Finding a target density among crystals with the cubic perovskite structure that contain oxygen

Among 15 crystals with the cubic perovskite structure that contain oxygen, I looked for one with a density of 7.028 g/cm³ to within 0.100 g/cm³, running HSE06 in the unnamed code on one candidate after the other. The table below gives the known mean atomic mass of each candidate.

| candidate | mean atomic mass (u) |
|---|---|
| SrGeO3 | 41.65 |
| BaGeO3 | 51.59 |
| CaGeO3 | 32.14 |
| TaAgO3 | 67.36 |
| BaTaO3 | 73.26 |
| BaZrO3 | 55.31 |
| BaSiO3 | 42.68 |
| BaNbO3 | 55.65 |
| NaTaO3 | 50.39 |
| SrSiO3 | 32.74 |
| BaTiO3 | 46.64 |
| SiPbO3 | 56.66 |
| BaSnO3 | 60.81 |
| LiTaO3 | 47.18 |
| KTaO3 | 53.61 |

For crystals with the cubic perovskite structure that contain oxygen, earlier results link a higher mean atomic mass to a higher density in most cases. This is used to pick the next candidate.

The first candidate is BaSnO3, with a density of 7.211 g/cm³.

Too high. The next candidate is SiPbO3, whose mean atomic mass is lower at 56.66 u, and it gives 9.284 g/cm³.

This run on SiPbO3 did not follow the expected trend, so the mean atomic mass is not the only thing that counts. The search continues. To bring the value down, the next candidate has a lower mean atomic mass: SrSiO3 (32.74 u). The result is 5.595 g/cm³.

The straight line through the two most recent results crosses the target at a mean atomic mass of about 42.03 u. SrGeO3, at 41.65 u, is the closest candidate left and gives 6.319 g/cm³.

A straight line through the last two results puts the target at a mean atomic mass of about 50.38 u. Of the remaining candidates, NaTaO3 comes closest with 50.39 u, and it gives 6.839 g/cm³.

From the last two results, the linear estimate is a mean atomic mass of about 53.57 u. Among those left, KTaO3 is nearest with 53.61 u. It gives 7.027 g/cm³.

That matches the target within the tolerance, so the search stops with this crystal.